The question is: what biaxial strain in the (001) plane brings the band gap of GaAl3N4 (Cm) to 5.00 eV, to within 0.01 eV? The calculations use HSE06@PBE in GPAW. The crystal structures were relaxed beforehand with a different method, PBEsol. The available settings are -2.25, -1.5, -0.75 and 0 %. Values between them cannot be run.

The first run, at 0 %, gives 4.85 eV. The result of the first run, made at the edge of the range of settings, was below the target. This leaves settings on one side only. Of these, −1.5 % is run next, with the result 5.00 eV. This is within the tolerance, so the search ends.